### Screening crystals that contain sulfur for a chosen minimum direct gap

The target is a minimum direct gap of 1.176 eV, within 0.040 eV. The candidates are 9 crystals that contain sulfur. Each run uses PW91 in GPAW 26.7.0 on one candidate. The structures used here come from an earlier relaxation with PBEsol.

The following table gives the mean atomic mass of each candidate, known beforehand.

| candidate | mean atomic mass (u) |
|---|---|
| FeAsS (P2_1/c) | 54.3 |
| BaHfS3 (P3m1) | 82.4 |
| Pb6Te2SeS3 (P3m1) | 139.5 |
| HfTiSe2S2 (C2) | 74.7 |
| Pb4Se3S (I4/mmm) | 137.2 |
| MgS (wurtzite) | 28.2 |
| Cs2S3 (Cmc2_1) | 72.4 |
| Zn4SeS3 (P-43m) | 54.6 |
| InTlS2 (P6_3/mmc) | 95.8 |

For crystals that contain sulfur, earlier results link mean atomic mass and minimum direct gap. A higher value of one mostly comes with a lower value of the other. The choice of candidates follows this. Candidate 1 is HfTiSe2S2, with a minimum direct gap of 1.681 eV. The result is too high. So the search turns to a higher mean atomic mass. The choice is InTlS2, at 95.8 u. Its result is 1.164 eV. The result matches the target of 1.176 eV within the tolerance. The search ends with this crystal.